### Which of the crystals of space group Cm that contain nitrogen has the required Debye temperature

The problem is to find which of 14 crystals of space group Cm that contain nitrogen has a Debye temperature of 270.83 K, within 30.00 K. The Debye temperature is calculated with PBEsol in VASP 6.6.1, for one candidate at a time.

Earlier calculations provide the volume per atom for every candidate. These values are collected below.

| candidate | volume per atom (Å³) |
|---|---|
| Sc3GaN4 | 12.7 |
| GaAlN2 | 10.9 |
| B6PN5 | 6.8 |
| BaSrHN | 20.4 |
| B4P3N | 10.1 |
| Al2GaB3N6 | 8.2 |
| GaIn3N4 | 14.4 |
| CuAg2SeC3S2N3 | 20.7 |
| YSc2InN4 | 12.3 |
| AlGaIn4N6 | 13.8 |
| ScAl2GaN4 | 11.6 |
| GaAl3N4 | 10.7 |
| Al2GaPN2 | 13.4 |
| YSc2AlN4 | 11.3 |

Since earlier results for crystals of space group Cm that contain nitrogen show that a larger volume per atom mostly accompanies a lower Debye temperature, we let the volume per atom guide the choice. For AlGaIn4N6, the first candidate, the Debye temperature is found to be 459.75 K. The result exceeds the target. We therefore turn to GaIn3N4, whose volume per atom is larger at 14.4 Å³, and obtain 414.58 K. The value lies above the target, which points to a crystal with a larger volume per atom. For BaSrHN, with 20.4 Å³, the result is 263.06 K. This crystal is therefore the one sought, and the search ends here.